# Biaxial strain in the (0001) plane as a means of adjusting the band gap of CsKHfF6 (P3m1)

The question was at which biaxial strain in the (0001) plane the band gap of CsKHfF6 (P3m1) comes to 7.138 eV, within 0.010 eV. We answered it with LDA calculations in GPAW 26.7.0. The calculations used structures that had previously been relaxed with PBEsol. No setting other than -2.4, -1.2, 0, +1.2 and +2.4 % is accessible to the calculations.

We started at 0 % and obtained 7.038 eV.

Since one run alone gives no direction and the value was too low, a second run followed at +1.2 %. It yielded 6.941 eV.

Drawing a straight line through the last two results gives about -1.2 % for the target. The closest setting available, -1.2 %, gave 7.100 eV.

Since the last step moved toward the target without reaching it, we went on to -2.4 %. This gave 7.138 eV.

This meets the tolerance. In total, the search required four runs.